I ask which of 9 films that contain zinc has an ionisation energy of 6.14 eV, within 0.07 eV, and calculate the ionisation energy one candidate at a time with PBEsol in the unnamed code. I start from the band gap values of the candidates, known from earlier calculations and collected in the following table.

```json
[
  {"candidate": "ZnGa2S4(101)", "crystal structure": "I-42m", "film": "13.9 Å", "band gap (eV)": 1.94},
  {"candidate": "MgZnCd2S4(11-20)", "crystal structure": "P3m1", "film": "10.0 Å", "band gap (eV)": 2.08},
  {"candidate": "ZnBeGeSnP4(100)", "crystal structure": "I-4", "film": "13.5 Å", "band gap (eV)": 0.16},
  {"candidate": "CaZnO2(11-20)", "crystal structure": "R-3m", "film": "4.8 Å", "band gap (eV)": 1.01},
  {"candidate": "Zn2CdSe3(10-10)", "crystal structure": "P6_3mc", "film": "3.5 Å", "band gap (eV)": 1.92},
  {"candidate": "ZrZnN2(11-20)", "crystal structure": "P3m1", "film": "6.5 Å", "band gap (eV)": 2.14},
  {"candidate": "Mg2ZnCd2S5(100)", "crystal structure": "Imm2", "film": "8.0 Å", "band gap (eV)": 2.24},
  {"candidate": "ScZnInO4(11-20)", "crystal structure": "R3m", "film": "8.5 Å", "band gap (eV)": 1.89},
  {"candidate": "ZnSiO3(11-20)", "crystal structure": "R-3", "film": "4.8 Å", "band gap (eV)": 2.82}
]
```

Since earlier results for films that contain zinc mostly pair a larger band gap with a higher ionisation energy, I use the band gap to pick which candidate to try.

I begin with CaZnO2(11-20) and find an ionisation energy of 3.97 eV. The result falls short of the target. I therefore choose ZnSiO3(11-20), whose band gap is larger at 2.82 eV, and obtain 6.96 eV. A straight line through the last two results puts the target at a band gap of about 2.32 eV. Of the remaining candidates, Mg2ZnCd2S5(100) (2.24 eV) comes closest and gives 6.15 eV. This crystal is the one sought, as its value is close enough to 6.14 eV to meet the tolerance.